Screening of crystals of space group I4/mmm for Fermi velocity

Which of 10 crystals of space group I4/mmm has a Fermi velocity of 10.70 ×10⁵ m/s, within 0.20 ×10⁵ m/s? The Fermi velocity is calculated for one candidate at a time with LDA in Quantum ESPRESSO. All structures are those obtained by prior relaxation with PBE. The table lists the known mean atomic mass of every candidate.

| candidate | mean atomic mass (u) |
|---|---|
| CdHg2 | 171.2 |
| LaC2 | 54.3 |
| FeNi2 | 57.7 |
| Fe2Ni | 56.8 |
| Mn2Ni | 56.2 |
| Ag2Pt | 136.9 |
| MnAu2 | 149.6 |
| Ni2Pt | 104.2 |
| Cu2Pt | 107.4 |
| Au2Pt | 196.3 |

In earlier results for crystals of space group I4/mmm, those with a higher mean atomic mass mostly showed a higher Fermi velocity. Candidates are chosen with this in mind.

1. Cu2Pt is taken first and gives 7.61 ×10⁵ m/s.
2. Since the value is too low, CdHg2 follows, with its higher mean atomic mass of 171.2 u. The result is 10.73 ×10⁵ m/s.

The search ends here, as this crystal fulfils the requirement.